Goal of this workflow: among 10 films that contain indium, find one whose surface energy is within 0.1 J/m² of 0.9 J/m². The candidates are calculated one at a time in VASP at the r2SCAN level. Earlier calculations give the mean nearest-neighbour distance of all candidates, collected in the following table.

```
candidate         crystal structure    film  mean nearest-neighbour distance (Å)
In5As4P(100)                  I-4m2   6.4 Å                               2.6080
AlIn2P2N(11-20)                P3m1   5.8 Å                               2.2268
LiInSe2(010)                 Pna2_1   8.4 Å                               2.5205
Sc3In2N5(010)                  Immm   4.5 Å                               2.1934
GaIn2SbAs2(100)                Imm2   4.3 Å                               2.5165
AlInP2(100)                  Pmn2_1   8.0 Å                               2.3747
In5Sb3As2(11-20)                R3m   4.5 Å                               2.6949
InN(001)                  rock salt  18.6 Å                               2.3228
InAs(110)               zinc blende  17.2 Å                               2.6319
GaInSb2(11-20)                  R3m   6.8 Å                               2.7004
```

Among films that contain indium, a larger mean nearest-neighbour distance has mostly gone with a lower surface energy in earlier results, and the search uses this to choose candidates.

Our first calculation is for GaInSb2(11-20), with a result of 0.5 J/m².

We need to go up, so we try AlInP2(100), whose mean nearest-neighbour distance of 2.3747 Å is smaller. The calculation gives 0.7 J/m².

Since we fell short, the next choice is AlIn2P2N(11-20), with a smaller mean nearest-neighbour distance of 2.2268 Å. Its result is 0.9 J/m².

The result of 0.9 J/m² for AlIn2P2N(11-20) is within tolerance, and the search ends here after three runs.